At which biaxial strain in the (0001) plane does the density of ZnCdSe2 (R3m) reach 5.33 g/cm³, within 0.01 g/cm³? We answer this with PBEsol calculations in VASP. Calculations are available only at 0, +1, +2 and +3 %.

A first calculation at 0 % returns 5.52 g/cm³. The value obtained so far is too high. It is known that stretching a crystal usually lowers its density, so the search moves to +1 % and obtains 5.46 g/cm³. The last two results, joined by a straight line, meet the target at roughly +3.2 %. At +3 %, the nearest setting, the calculation yields 5.33 g/cm³. This lies within the tolerance, and the search ends after three runs.